Which of 10 crystals that contain magnesium has a minimum direct gap of 1.292 eV, within 0.100 eV? To answer this, we calculate the minimum direct gap of one candidate after another with PBEsol in Quantum ESPRESSO. Earlier work has established the mean nearest-neighbour distance of all candidates. The values are as follows.

\begin{tabular}{lr}
\hline
candidate & mean nearest-neighbour distance (Å) \\
\hline
MgZrAl2O6 (Imm2) & 1.91 \\
Mg2ZnCdO4 (R-3m) & 2.15 \\
Mg3ZnSe4 (P-43m) & 2.50 \\
CaMgAsBr (Pmm2) & 2.67 \\
BaNa2MgP2O8 (P-3m1) & 1.79 \\
MgZn3O4 (Amm2) & 1.94 \\
MgPbSe2 (P3m1) & 2.66 \\
RbLiMgF4 (P4/mmm) & 2.11 \\
MgCdS2 (R3m) & 2.47 \\
MgTiO3 (R3m) & 1.87 \\
\hline
\end{tabular}

Among crystals that contain magnesium, a larger mean nearest-neighbour distance has mostly gone together with a smaller minimum direct gap in earlier results. We use this tendency to choose among the candidates.

Starting with Mg3ZnSe4, we obtain 2.083 eV. This is too high, so a crystal with a larger mean nearest-neighbour distance is taken next: CaMgAsBr, with a mean nearest-neighbour distance of 2.67 Å. It gives 1.219 eV. The value is within the tolerance of the target, and this crystal is the one sought.